Finding the pressure at which Cu2AsCl (P-6m2) reaches a target change in volume per atom

At which pressure does the change in volume per atom of Cu2AsCl (P-6m2) reach −7.639 %, within 0.400 %? Runs with PBE+D3(BJ) in VASP answer this. The choice is limited to 2, 4, 6 and 8 GPa, since calculations are possible at these settings and at no others.

A first run at 2 GPa yields −4.675 %. The first run used the setting at one end of the range, and its result was too high. Only settings on one side remain, so the next run used 6 GPa, which gave −10.319 %. By a straight line through the last two runs, the target lies at about 4.1 GPa. Taking the nearest setting, 4 GPa, the result is −7.850 %. Since the result is within the tolerance, the search ends.